**Matching a wanted bulk modulus among crystals of three elements**

Among 11 crystals of three elements, we look for one whose bulk modulus is 49 GPa, give or take 6 GPa, using optPBE-vdW in VASP to calculate one candidate after another.

From earlier calculations, the mean nearest-neighbour distance of each candidate is already known:

```
candidate  structure  mean nearest-neighbour distance (Å)
InAgO2          R-3m                                 2.13
InAg2Au       P4/mmm                                 2.96
SiTeS           Ima2                                 2.30
CuScO2          R-3m                                 1.93
InCu2Au       P4/mmm                                 2.79
ZnBeTe2         P3m1                                 2.53
SnPb3O6           R3                                 2.17
NbAlO4      P2_12_12                                 1.93
InCuO2          R-3m                                 1.95
TiVN2         P4/mmm                                 2.10
Mg2TaN3         C2/m                                 2.15
```

Within crystals of three elements, earlier results link a larger mean nearest-neighbour distance to a lower bulk modulus in most cases. That link steers the choice.

For InCuO2, the first candidate, the result is 119 GPa.

Since the result is too high, the search turns to SiTeS, whose mean nearest-neighbour distance is larger at 2.30 Å. Its result is 12 GPa.

A straight-line estimate from the last two runs calls for a mean nearest-neighbour distance of around 2.18 Å. Next comes SnPb3O6, the nearest remaining candidate at 2.17 Å, which gives 49 GPa.

That is close enough to the target to end the search, after three runs, with this crystal.